Aim: the strain along [001] under uniaxial stress that brings the minimum direct gap of BaP2H4O4 (Ccce) to 5.719 eV, within 0.004 eV. Method: r2SCAN+D3(BJ) in VASP 6.6.1. The protocol allows runs at -1, -0.5, 0, +0.5 and +1 % and at no other settings.

At −1 %, the first calculation yields 5.759 eV. 0 % is my second choice: the first run sat at one end of the available settings and returned a value that was too high, so the remaining options all lie on one side. The run with 0 % gives 5.721 eV. The run at 0 %, with 5.721 eV, meets the target of 5.719 eV. The search is finished after two runs.